### Finding a target maximum zone-centre phonon frequency without LO shift among crystals with the cubic perovskite structure that contain fluorine

Among 10 crystals with the cubic perovskite structure that contain fluorine, we look for one with a maximum zone-centre phonon frequency without LO shift of 349.9 cm⁻¹, within 3.0 cm⁻¹. We calculate candidates one by one with PBEsol in Quantum ESPRESSO 7.5.

For each candidate, the table gives the known mean atomic mass.

| candidate | mean atomic mass (u) |
|---|---|
| NaZnF3 | 29.1 |
| RbCaF3 | 36.5 |
| BaCuF3 | 51.6 |
| KZnF3 | 32.3 |
| RbZnF3 | 41.6 |
| RbCdF3 | 51.0 |
| CsCaF3 | 46.0 |
| KCaF3 | 27.2 |
| CsMgF3 | 42.8 |
| CsHgF3 | 78.1 |

Earlier results for crystals with the cubic perovskite structure that contain fluorine show that those with a higher mean atomic mass mostly have a lower maximum zone-centre phonon frequency without LO shift. We use this to guide the choice.

We start with BaCuF3, whose maximum zone-centre phonon frequency without LO shift comes out at 368.1 cm⁻¹. Since the value lies above the target, we move to a higher mean atomic mass and take CsHgF3, at 78.1 u. It yields 351.3 cm⁻¹. That value matches the target, 349.9 cm⁻¹, and the search ends after two runs.